The question is at which pressure the volume per atom of BeSe (zinc blende) reaches 15.89 Å³, within 0.10 Å³. I answered it with PBEsol calculations in GPAW 26.7.0. My runs are limited to 0, 3, 6 and 12 GPa, with nothing in between.

At 0 GPa the first calculation gives 16.98 Å³. At this point the value is too high. Since pressure lowers the volume per atom, I moved to 6 GPa, which gave 15.89 Å³. That falls inside the tolerance, and the search took two runs in total.